Which of 12 crystals of space group Immm has a formation energy of -0.73 eV/atom, within 0.02 eV/atom? We calculate the formation energy one candidate at a time with PBE in VASP.

For each candidate, the mean atomic mass is already known:

| candidate | mean atomic mass (u) |
|---|---|
| LaTm2Co4Si4 | 75.0 |
| ErZr2V3Si6 | 55.9 |
| TbAl6Co6 | 51.9 |
| Sr2CuO3 | 47.8 |
| Dy6InCo2 | 134.2 |
| PrErFe2Ge4 | 88.8 |
| Y3Ni4Ge4 | 72.0 |
| YZrB4 | 37.2 |
| Pb5SeS4 | 124.3 |
| HfGa6Fe6 | 71.7 |
| NdFeGeSn | 97.9 |
| Dy2LuFe4Ge4 | 92.2 |

Among crystals of space group Immm, a higher mean atomic mass mostly goes with a higher formation energy, according to earlier results. This guides our choice of candidates.

The first candidate is YZrB4, and its formation energy comes out as -0.78 eV/atom. Too low, so we turn to a higher mean atomic mass and pick Sr2CuO3 (47.8 u). The result is -2.09 eV/atom. Contrary to the rule, Sr2CuO3 lands further from the target, so other factors besides the mean atomic mass matter. We continue. Since the value is too low, we choose Dy6InCo2, with a higher mean atomic mass of 134.2 u, and obtain -0.28 eV/atom. A straight line through the last two results places the target at a mean atomic mass of about 112.7 u. Among the remaining candidates, Pb5SeS4 comes nearest, with 124.3 u, and gives -0.55 eV/atom. We need a lower mean atomic mass and take NdFeGeSn, with 97.9 u. It returns -0.34 eV/atom. The result for NdFeGeSn moves away from the target, against the rule of thumb, so the mean atomic mass is not all that counts. The search continues. Since the value is too high, we choose Y3Ni4Ge4, with a lower mean atomic mass of 72.0 u, and obtain -0.74 eV/atom. That matches the target -0.73 eV/atom within the tolerance, and the search stops at this crystal after six runs.